## Searching among crystals that contain titanium for a chosen effective hole mass

Among 11 crystals that contain titanium, the aim is to find one with an effective hole mass of 1.38 mₑ, within 0.05 mₑ. The effective hole mass is calculated with TPSS in VASP, one candidate at a time. The crystal structures were relaxed beforehand with r2SCAN.

The minimum direct gap of every candidate is known from earlier calculations. The following table collects these values.

| candidate | structure | minimum direct gap (eV) |
|---|---|---|
| HfTiPb2O6 | P4mm | 2.835 |
| TiSnPb2O6 | Pmm2 | 2.382 |
| Mg4TiSiO8 | P3m1 | 4.755 |
| TiPbBi2O6 | Pmm2 | 1.818 |
| KYTi2O6 | P4/mmm | 2.179 |
| TiSnO3 | I4/m | 1.287 |
| Ti2SnPbO6 | P4/mmm | 1.272 |
| KScTi2O6 | Amm2 | 3.067 |
| ZrHfTi2O8 | P2 | 2.817 |
| TiAl2PbO6 | R32 | 1.192 |
| Zr3TiO8 | Pmm2 | 2.919 |

In crystals that contain titanium, the effective hole mass has mostly increased with the minimum direct gap in earlier results. The search relies on this tendency when choosing candidates.

For the first candidate, KScTi2O6, the effective hole mass is 1.61 mₑ.

Since the result is too high, a candidate with a smaller minimum direct gap is chosen. ZrHfTi2O8 has a minimum direct gap of 2.817 eV and gives 1.68 mₑ.

With ZrHfTi2O8, the value moved away from the target instead of toward it. The minimum direct gap does not account for everything. The search is continued. Since the result is too high, a candidate with a smaller minimum direct gap is chosen. KYTi2O6 has a minimum direct gap of 2.179 eV and gives 1.38 mₑ.

With 1.38 mₑ, KYTi2O6 meets the target. The search ended after three runs.